The goal is a minimum optical phonon frequency of 159 cm⁻¹ for Ca2ZnN2 (I4/mmm), within 1 cm⁻¹. We vary the biaxial strain in the (001) plane and calculate each setting with PBEsol in VASP 6.6.1. The workflow accepts only 0, +0.8, +1.6 and +2.4 % as settings, so the answer has to come from this list.

We start at 0 % and get 163 cm⁻¹.

Our first run sits at an extreme setting, and its value comes out too high. Only settings on one side remain, so we try +0.8 % next, which gives 159 cm⁻¹. The run at +0.8 % gives 159 cm⁻¹ and so meets the target of 159 cm⁻¹.